Calculations with r2SCAN in GPAW serve to locate the biaxial strain in its plane at which Nb2CO2 (single layer) reaches a mean nearest-neighbour distance of 2.1178 Å, within 0.0020 Å. The available settings were limited to -2, -1, 0, +1 and +2 %.

Starting at 0 %, the calculation gives 2.1078 Å. So far the result is too low, and because stretching a crystal usually moves its atoms apart, the search moves to +2 %. There the calculation gives 2.1259 Å. The last two runs, joined by a straight line, point to about +1.1 %. The run is made at +1 %, the nearest available setting, with a result of 2.1167 Å. That result lies close enough to 2.1178 Å, so no further run is needed.